Among 14 crystals with the rock-salt structure, I looked for one with a density of 9.906 g/cm³, within 0.300 g/cm³, calculating one at a time with PBE in VASP.

Here are the known values of the mean atomic mass for all the candidates.

| candidate | mean atomic mass (u) |
|---|---|
| CeAs | 108 |
| TbMo | 127 |
| RbSr | 87 |
| ScH | 23 |
| NbCu | 78 |
| SiPb | 118 |
| SrB | 49 |
| PdSb | 114 |
| TbW | 171 |
| NiH | 30 |
| HfBr | 129 |
| MgGe | 48 |
| PtSb | 158 |
| NiSb | 90 |

The guide here was a trend from earlier results for crystals with the rock-salt structure, in which a higher mean atomic mass mostly comes with a higher density.

Starting with ScH, I got a density of 3.256 g/cm³. Too low, so I picked PdSb, whose mean atomic mass of 114 u is higher. Its result was 8.849 g/cm³. The last two results, joined by a straight line, point to a mean atomic mass of about 131 u. Among those left, HfBr is closest with 129 u. Its result was 9.928 g/cm³. This one fits, and the search ended after three runs.